Here we look for a crystal with an entropy at 298 K of 12.57 J/(K·mol of atoms), within 1.00 J/(K·mol of atoms), among 14 crystals that contain hafnium. One candidate at a time is calculated with PET-OMAD-S using UPET. Before we start, let's look at the mean nearest-neighbour distance of each candidate, as found in earlier calculations.

```
candidate    structure  mean nearest-neighbour distance (Å)
Hf2TiC3          P-3m1                                2.243
Hf3NbB8         P6/mmm                                2.020
Hf2TiB6           R-3m                                1.994
HfAl3           I4/mmm                                2.769
ZrHfC2          P4/mmm                                2.320
HfAl3B8         P6/mmm                                1.952
HfTaNbC3          I4mm                                2.218
HfTiC2          P4/mmm                                2.231
ZrHf2C3         I4/mmm                                2.303
HfInCu2        Heusler                                2.736
HfZnCu2        Heusler                                2.637
HfInPd2        Heusler                                2.817
HfNb3B8         P6/mmm                                2.003
HfMo2      cubic Laves                                2.803
```

Since earlier results for crystals that contain hafnium show that a larger mean nearest-neighbour distance mostly comes with a higher entropy at 298 K, the mean nearest-neighbour distance gives us a hint about where to look.

We begin with HfNb3B8. Its calculated entropy at 298 K is 13.78 J/(K·mol of atoms).

The value lies above the target. A crystal with a smaller mean nearest-neighbour distance is therefore next: HfAl3B8, whose mean nearest-neighbour distance is 1.952 Å. It gives 13.20 J/(K·mol of atoms).

This is the crystal we were looking for, so the search is finished.